### Finding the strain along [110] under uniaxial stress that gives ZnTe (zinc blende) a desired density

Calculations with PBE in SIESTA 5.4.2 are used to determine the strain along [110] under uniaxial stress at which ZnTe (zinc blende) reaches a density of 5.543 g/cm³, allowing a deviation of 0.006 g/cm³. Calculations are available only at -4.5, -3, -1.5 and 0 %, so the answer can be given only in terms of these settings.

The first run, at 0 %, gives 5.469 g/cm³. It is established that stretching a crystal usually lowers its density. As the value found up to this point is too low, the search continued at -1.5 %, where the calculation gave 5.502 g/cm³. Drawing a straight line through the two most recent runs places the target at roughly -3.4 %, so the next run is made at the nearest available setting, -3 %, and gives 5.543 g/cm³. With this value inside the tolerance, the search is complete, having taken three runs in total.